### Candidates for a given elastic constant C33 among crystals that contain tantalum

Among 8 crystals that contain tantalum, a crystal with an elastic constant C33 of 289 GPa, within 10 GPa, is sought. Candidates are calculated one after the other with PBEsol in the unnamed plane-wave code.

The volume per atom of each candidate, as known from earlier calculations, is listed in the following table.

| candidate | structure | volume per atom (Å³) |
|---|---|---|
| TaAl6W | P4/mmm | 15.233 |
| Ta3WC2 | P3m1 | 13.262 |
| HfTaNb2N4 | P-6m2 | 10.652 |
| Hf2TaC3 | I4/mmm | 11.739 |
| Na2TaNbO6 | P4/mmm | 12.277 |
| HfTa2CN2 | P3m1 | 10.970 |
| TaSiC2 | P-4m2 | 12.224 |
| ScTaC2 | R-3m | 11.434 |

In choosing candidates, use is made of earlier results for crystals that contain tantalum, in which a lower elastic constant C33 was mostly found where the volume per atom was larger.

A first calculation was made for HfTaNb2N4, giving 653 GPa. The last result lies above the target, which points to a crystal with a larger volume per atom. TaAl6W, at 15.233 Å³, produces 288 GPa. The target of 289 GPa is met by this crystal, so the search is ended here.